The question was at which pressure the volume per atom of BN (P-6m2) reached 8.78 Å³, within 0.05 Å³. We answered it with GFN1-xTB calculations in tblite. We could run the calculations at 0, 0.5, 1 and 1.5 GPa and at no other settings.

A first run at 1.5 GPa came out at 8.51 Å³.

We had a value that was too low. The physics was clear: pressure lowers the volume per atom. So 0.5 GPa came next. Its result was 8.92 Å³.

We drew a straight line through the last two results. It hit the target near 0.84 GPa. We ran the closest setting, 1 GPa, and got 8.69 Å³.

The search ended without a match. 0.5 GPa and 1 GPa sat next to each other, and the target of 8.78 Å³ lay between their results. Both missed the tolerance. 1 GPa was closer and gave 8.69 Å³. Straight-line interpolation placed the target near 0.80 GPa.